The maximum gap near the Fermi level across point defects in crystals that contain silver: looking for a given value

The goal is to find which of 12 point defects in crystals that contain silver has a maximum gap near the Fermi level of 0.423 eV, within 0.050 eV. The maximum gap near the Fermi level is calculated with r2SCAN+D3(BJ) in the unnamed code, one candidate at a time. The next table shows one value per candidate. It is the distance to the site's neighbours, taken from earlier calculations.

| candidate | crystal structure | defect | mean distance to neighbours (Å) |
|---|---|---|---|
| GaCd2AgTe4 | I-42m | Al-doped, cell of 32 atoms | 2.622 |
| AgNO2 | Imm2 | Si-doped, cell of 32 atoms | 1.596 |
| MgInAg2F7 | Imma | Tl-doped, cell of 44 atoms | 2.171 |
| AgSbO3 | Fd-3m | P-doped, cell of 40 atoms | 1.726 |
| Ga2AgAsSe2 | I-4m2 | Sn-doped, cell of 30 atoms | 2.697 |
| GaAgO2 | Pna2_1 | S-doped, cell of 32 atoms | 2.248 |
| GaInCuAgSe4 | I-4 | Zn-doped, cell of 32 atoms | 2.459 |
| CsAgC2 | P4_2/mmc | As-doped, cell of 32 atoms | 1.734 |
| ZnAg2SiS4 | Pc | As-doped, cell of 32 atoms | 2.456 |
| ZnCuAgSnTe4 | I-4 | Ti-doped, cell of 32 atoms | 2.635 |
| AgBiP2Se6 | R-3 | Te-doped, cell of 40 atoms | 2.440 |
| VAg3Te4 | P-43m | Pt-doped, cell of 32 atoms | 2.585 |

Among point defects in crystals that contain silver, a larger distance to the site's neighbours mostly goes with a smaller maximum gap near the Fermi level. This is known from earlier results. It helps us choose the next candidate.

1. First, Sn-doped Ga2AgAsSe2 is calculated. The result is 0.235 eV.
2. The value lies below the target. A crystal with a smaller distance to the site's neighbours is therefore next. This is Pt-doped VAg3Te4, at 2.585 Å. The result is 0.455 eV.

The target of 0.423 eV is met within the tolerance. The search over crystals took two runs.